Goal: a maximum zone-centre phonon frequency without LO shift of 132.73 cm⁻¹, within 20.00 cm⁻¹, among 14 crystals that contain silver. Candidates are calculated singly with MACE-MPA-0 in MACE.

For all candidates, the mean atomic mass is known in advance:

```json
[
  {"candidate": "AlGa2Ag3O6", "structure": "C2/m", "mean atomic mass (u)": 49},
  {"candidate": "ZnAgN", "structure": "half-Heusler", "mean atomic mass (u)": 62},
  {"candidate": "MgAg2C2O6", "structure": "R-3", "mean atomic mass (u)": 33},
  {"candidate": "AgAuSn8", "structure": "C222", "mean atomic mass (u)": 125},
  {"candidate": "Li3Ag3SbAs", "structure": "P3m1", "mean atomic mass (u)": 68},
  {"candidate": "LiInAg2", "structure": "Heusler", "mean atomic mass (u)": 84},
  {"candidate": "Li2Ag2BrCl3", "structure": "Pmm2", "mean atomic mass (u)": 52},
  {"candidate": "CoCuAgSn", "structure": "F-43m", "mean atomic mass (u)": 87},
  {"candidate": "TiAg3", "structure": "P4/mmm", "mean atomic mass (u)": 93},
  {"candidate": "NiAg2PtSi4", "structure": "Pm", "mean atomic mass (u)": 73},
  {"candidate": "AgW3", "structure": "R-3m", "mean atomic mass (u)": 165},
  {"candidate": "Ni2Cu3AgSn2", "structure": "Amm2", "mean atomic mass (u)": 82},
  {"candidate": "TiAg3", "structure": "P6_3/mmc", "mean atomic mass (u)": 93},
  {"candidate": "Y2ScAg3O6", "structure": "C2/m", "mean atomic mass (u)": 54}
]
```

Among crystals that contain silver, a higher mean atomic mass mostly goes with a lower maximum zone-centre phonon frequency without LO shift, as earlier results show. The search uses this to pick candidates.

First comes CoCuAgSn, whose maximum zone-centre phonon frequency without LO shift is 178.08 cm⁻¹. Above the target: the next choice is TiAg3 (P4/mmm), with a higher mean atomic mass of 93 u, giving 189.68 cm⁻¹. The rule of thumb fails for TiAg3 (P4/mmm), whose result moved away from the target. The mean atomic mass is therefore not the only thing that counts. Since the value is too high, AgAuSn8 is chosen next for its higher mean atomic mass, 125 u. It gives 127.01 cm⁻¹. This crystal is the one sought, and the search ends.